# Ba2SrO3 (P-3m1): finding the pressure that gives the wanted lattice parameter a

Using PBE in VASP, I searched for the pressure at which Ba2SrO3 (P-3m1) has a lattice parameter a of 3.8214 Å, to within 0.0030 Å. The available runs cover 0, 1, 2, 3 and 4 GPa and nothing in between.

I start at 0 GPa and get 3.8708 Å. With the value too high, I used what is known from physics: pressure usually shortens the lattice parameters. That pointed me to 2 GPa, and the run gave 3.8367 Å. A straight line through the last two runs reaches the target at about 2.9 GPa. The nearest setting available is 3 GPa, which gives 3.8212 Å. That is close enough, so no further runs were needed.